Which biaxial strain in the (0001) plane brings the strain normal to the plane of TiO (P-62m) to -1.022 %? We accept results within 0.100 %. Each run is done with UPET at the PET-OMat-S level. Runs can be done at -1.5, -0.75, +0.75 and +1.5 % and nowhere else. Any answer has to come from one of these settings.

Starting point: -0.75 %. This gives 0.521 %.

The last result is too high. The relevant physics is that a crystal that is stretched in a plane usually gets thinner across it. +1.5 % lies on the side this suggests. Its result is -0.993 %. The result falls within the tolerance. The search is done, with two runs in total.